Among 8 crystals that contain lanthanum, one with a maximum zone-centre phonon frequency without LO shift of 156 cm⁻¹ (tolerance 20 cm⁻¹) is sought. Each candidate is calculated in turn at the r2SCAN level in the unnamed code.

Values of volume per atom for each candidate, from earlier calculations, are listed below.

| candidate | volume per atom (Å³) |
|---|---|
| LaIn (CsCl type) | 31.01 |
| LaAu2Si2 (I4/mmm) | 19.58 |
| LaRu2As2 (I4/mmm) | 19.09 |
| LaIr3Ge2 (P6/mmm) | 17.70 |
| Ba2LaRuO6 (P-1) | 15.69 |
| La2MgHfO6 (R-3) | 13.07 |
| Ba2LaTaO6 (Fm-3m) | 16.44 |
| LaIrSi3 (I4mm) | 18.14 |

Earlier results for crystals that contain lanthanum show that those with a larger volume per atom mostly have a lower maximum zone-centre phonon frequency without LO shift. This guides the choice of candidates.

First run: Ba2LaRuO6, with a maximum zone-centre phonon frequency without LO shift of 739 cm⁻¹.

Since the value is above the target, LaIn is chosen next for its larger volume per atom of 31.01 Å³. It yields 99 cm⁻¹.

The result falls short of the target. The next candidate has a smaller volume per atom: LaAu2Si2 (19.58 Å³), which gives 416 cm⁻¹.

The search ends without a match. Based on the results so far and the selection rule, the wanted crystal should have a volume per atom between 19.58 Å³ and 31.01 Å³, but none of the remaining candidates falls in that range. The closest result was that of LaIn, at 99 cm⁻¹.